This section follows a search for the number of layers that gives InS (C2/m) a band gap of 2.02 eV, within 0.02 eV, the band gap being calculated with r2SCAN+D4 in the unnamed plane-wave code. The calculations, however, can be carried out only at the settings 1, 2, 3 and 5 layers, and the answer must therefore be sought among these values.

A first calculation at 3 layers yields 2.29 eV. This is too high, and since a single run does not show which way to go, a second run is made at 1 layer. It gives 2.37 eV. The last step went the wrong way, so the next run is made on the other side, at 5 layers. It gives 2.02 eV. The value is within the tolerance, so the search stops at this point.